Locating the share of Ag replaced by Li at which AgCl (rock salt) reaches a target maximum zone-centre vibration frequency

This section describes a search: at which share of Ag replaced by Li does the maximum zone-centre vibration frequency of AgCl (rock salt) come to 198 cm⁻¹, within 3 cm⁻¹? The calculations were done with PBEsol, using VASP 6.6.1. Only the settings 0, 25, 50, 75 and 100 % can be computed, and the search is restricted to these values.

A first run at 0 % yields 191 cm⁻¹.

Since the first run, at the very edge of the range, fell short of the target, the search could only move one way. The run at 50 % followed and returned 212 cm⁻¹.

A straight line through the last two runs reaches the target at about 17 %. The nearest available setting is 25 %, which gives 198 cm⁻¹.

This meets the target of 198 cm⁻¹ within the tolerance, so no further runs are needed.